**Finding the strain along [001] under uniaxial stress that gives Pb3TeS2 (I4/mmm) the wanted volume per atom**

Calculations with VASP at the LDA level are employed to determine the strain along [001] under uniaxial stress at which the volume per atom of Pb3TeS2 (I4/mmm) equals 27.472 Å³ within 0.020 Å³. It should be kept in mind that the available settings are limited to -1.5, -1, -0.5 and 0 %.

At 0 %, the initial calculation yields 27.726 Å³. The result so far was too high, and since stretching a crystal usually gives it more volume, the next run used -1 %, which gave 27.484 Å³. As this result falls within the tolerance around the target of 27.472 Å³, the search stopped at this point.